## Finding the strain along [11-20] under uniaxial stress that gives MgIBr (P3m1) a chosen maximum zone-centre phonon frequency without LO shift

Our question: at what strain along [11-20] under uniaxial stress does the maximum zone-centre phonon frequency without LO shift of MgIBr (P3m1) reach 277.17 cm⁻¹, within 0.20 cm⁻¹? We answer it with PET-MAD-S 1.6+D3(BJ) calculations in UPET 0.3.1. Our choice is limited to -1.6, -0.8, 0, +0.8 and +1.6 %. Any other setting is outside what we can compute.

Run one, at 0 %, gives 278.49 cm⁻¹. That is too high. One run does not tell us which way to go. So we make a second run, at -1.6 %. It gives 286.74 cm⁻¹.

Wrong direction. The next run is on the other side, at +1.6 %. There the value is 277.27 cm⁻¹. That meets the target of 277.17 cm⁻¹. The answer is +1.6 %, with 277.27 cm⁻¹. It took three runs.